The question is at which pressure the volume per atom of HfGeSnC (R3m) reaches 20.46 Å³, within 0.03 Å³. We answer it with PBEsol calculations in GPAW. The settings we can actually compute are 0, 1, 2 and 3 GPa, and no others.

The first run, at 3 GPa, gives 19.86 Å³. So far the result is too low. The physics helps here: pressure lowers the volume per atom. Following that, we run 1 GPa and obtain 20.27 Å³. From the last two runs, a straight line gives about 0.1 GPa. Closest available is 0 GPa, which gives 20.48 Å³. This is close enough to 20.46 Å³, within the tolerance. The search ends after three runs.